Which of 12 crystals that contain hafnium has a density of states near the Fermi level of 1.3 states/eV per atom, within 0.1 states/eV per atom? The density of states near the Fermi level is calculated with PBEsol in GPAW for one candidate at a time.

The table below summarises the mean nearest-neighbour distance of the candidates, known from earlier calculations.

```
candidate           mean nearest-neighbour distance (Å)
HfTiC2 (P3m1)                                     2.148
HfTaSi2 (Pmmn)                                    2.622
RbHf2PCl6 (P4/mmm)                                2.651
HfNbCN (P-6m2)                                    2.149
HfTaSnC (P3m1)                                    2.376
HfSn (CsCl type)                                  3.030
HfV2N3 (P-3m1)                                    2.102
Hf2Ag (I4/mmm)                                    2.972
Hf4TiC5 (C2/m)                                    2.255
ZrHfCo4Si4 (Cmmm)                                 2.352
HfPb (CsCl type)                                  3.086
HfNiSiGe (Pm)                                     2.451
```

Since earlier results for crystals that contain hafnium show a larger mean nearest-neighbour distance mostly going with a higher density of states near the Fermi level, the candidates are chosen accordingly.

For Hf2Ag, the first candidate, the result is 0.4 states/eV per atom. Next, because the value is too low, comes HfPb, whose mean nearest-neighbour distance of 3.086 Å is larger. Its result is 1.2 states/eV per atom. This ends the search: HfPb gives 1.2 states/eV per atom, after two runs.